We need the biaxial strain in the (0001) plane that brings the volume per atom of NbWTe2S2 (P-6m2) to 21.1 Å³, within 0.1 Å³. Runs are made with rev-vdW-DF2 in VASP. The calculations cover -3.6, -2.4, -1.2 and 0 %. No other settings are available.

First run, at 0 %: 21.9 Å³. The value so far is too high. Since stretching a crystal usually gives it more volume, the next setting is -1.2 %. It gives 21.5 Å³. A linear estimate puts the target near -2.4 %. The run at -2.4 %, the nearest available, gives 21.1 Å³. That meets the target of 21.1 Å³ within the tolerance. No further runs are needed.